Which of 10 point defects in crystals that contain nickel has a substitution energy of −0.6 eV, within 0.1 eV? To answer this, the substitution energy is calculated for one candidate at a time with LDA in VASP 6.6.1.

Previous calculations give the change in volume per atom for each of the candidates. These values are set out in the table that follows.

| candidate | crystal structure | defect | change in volume (%) |
|---|---|---|---|
| AlNi | CsCl type | Ge-doped, cell of 32 atoms | 0.14 |
| Al4Ni2AgRu | P4/mmm | Cu-doped, cell of 32 atoms | −1.38 |
| CoNiSi4 | R-3m | Sn-doped, cell of 24 atoms | 3.38 |
| NiSnSb2 | R3m | Fe-doped, cell of 28 atoms | −1.80 |
| TiNiCu | I4mm | Pd-doped, cell of 27 atoms | 1.45 |
| Y2Ni2SiTe | R3m | La-doped, cell of 24 atoms | 1.71 |
| NiSi2 | fluorite | Au-doped, cell of 24 atoms | 4.77 |
| Co3NiSi8 | Pm-3m | Sb-doped, cell of 24 atoms | 3.37 |
| FeCoNi2B4 | Pm | Mn-doped, cell of 32 atoms | 0.16 |
| NiPtSi2 | Pmn2_1 | Zn-doped, cell of 32 atoms | 1.58 |

In earlier results for point defects in crystals that contain nickel, a higher substitution energy was mostly found where the change in volume per atom was larger. This relation, limited to point defects in crystals that contain nickel, is used to select candidates.

For Pd-doped TiNiCu, the first candidate, the substitution energy comes out at −0.2 eV. This is too high, so the next candidate has a smaller change in volume per atom: Mn-doped FeCoNi2B4, with 0.16 %. It gives 0.1 eV. The result for Mn-doped FeCoNi2B4 moved away from the target, against the rule of thumb, so change in volume per atom is not all that counts. The search continues. Since the result exceeds the target, Cu-doped Al4Ni2AgRu is chosen next for its smaller change in volume per atom of −1.38 %. Its value is −0.6 eV. The target is reached with Cu-doped Al4Ni2AgRu, at −0.6 eV.